### GdRh3B (Pm-3m): setting the mean nearest-neighbour distance through the choice of strain along [001] under uniaxial stress

I searched for the strain along [001] under uniaxial stress that gives GdRh3B (Pm-3m) a mean nearest-neighbour distance of 2.2338 Å, accepting a deviation of 0.0010 Å. All runs used PBEsol with VASP 6.6.1. The available settings are limited to -3.6, -2.4, -1.2 and 0 %, so the answer has to be taken from among these.

At 0 %, the calculation gives 2.2539 Å.

Because stretching a crystal usually moves its atoms apart, and the current value is too high, the appropriate next step is -1.2 %. The run there gives 2.2438 Å.

Linearly, the target would be reached at about -2.4 %. The nearest setting available is -2.4 %, and it yields 2.2338 Å.

This meets the target within the tolerance. The search is complete after three runs.